Problem: at which share of In replaced by Al does the lattice parameter c of In5Sb2P3 (Cm) reach 10.200 Å, to within 0.030 Å? This is answered by calculations with PBEsol in VASP 6.6.1. We may carry out runs at 0, 40, 60, 80 and 100 % and at no intermediate or additional settings.

The first run, at 100 %, gives 9.960 Å.

Since the first run was already at an end of the range and came out too low, all remaining settings lie on one side. 60 % is next and gives 10.200 Å. This falls within the tolerance, which ends the search.